**Screening crystals of two elements by Fermi velocity**

From 16 crystals of two elements, find one with a Fermi velocity of 3.51 ×10⁵ m/s, to within 0.40 ×10⁵ m/s. Candidates are calculated singly with PBE in VASP. Earlier calculations give the following values of volume per atom for the candidates.

```
candidate	structure	volume per atom (Å³)
Ni2Pd	Immm	12.496
FeSi	P6_3/mmc	15.526
Ti2Zn	I4/mmm	16.319
SrAu2	P6/mmm	26.185
NbCu	WC type	15.671
Ni3Os	I4/mmm	11.660
YGa3	Cu3Au type	19.630
Al3Co	P-3m1	14.358
LiGa2	fluorite	17.893
AlP	WC type	16.852
Hf2Zn	I4/mmm	19.803
NbPd3	I4/mmm	15.579
Zr3Mn	P4/mmm	19.590
GaFe3	Fm-3m	11.926
Co2Pd	CdI2 type	12.572
Cd3Mo	Cu3Au type	19.182
```

Guide for the choice: in earlier results for crystals of two elements, the Fermi velocity is mostly higher where the volume per atom is larger.

Candidate one, AlP, has a Fermi velocity of 11.30 ×10⁵ m/s.

Since the value is too high, the search moves to a smaller volume per atom. The choice is Ni3Os (11.660 Å³), which gives 2.19 ×10⁵ m/s.

Next comes Ni2Pd, whose volume per atom of 12.496 Å³ is nearest to 12.412 Å³, where a straight line through the last two results reaches the target. It gives 2.35 ×10⁵ m/s.

Too low. Next is Al3Co, chosen for its larger volume per atom of 14.358 Å³, and it gives 4.24 ×10⁵ m/s.

From the last two results, a linear estimate points to a volume per atom of about 13.639 Å³. Of the remaining crystals, Co2Pd, at 12.572 Å³, is nearest. It gives 3.63 ×10⁵ m/s.

Here the crystal meets the target of 3.51 ×10⁵ m/s, and no further candidates need checking.